## Which strain along [001] under uniaxial stress gives Si2C3 (I-4m2) the wanted mean nearest-neighbour distance

The aim is to find the strain along [001] under uniaxial stress at which Si2C3 (I-4m2) has a mean nearest-neighbour distance of 1.8221 Å, to within 0.0007 Å. Calculations use PBEsol in VASP. Runs are possible only at -2.4, -1.2, 0, +1.2 and +2.4 %, so the answer is limited to these settings.

The search begins at 0 %, which gives 1.8141 Å.

The current result is too low, and stretching a crystal usually moves its atoms apart. The search accordingly continues with +2.4 % and obtains 1.8217 Å.

The result is close enough to 1.8221 Å, and no further runs are needed.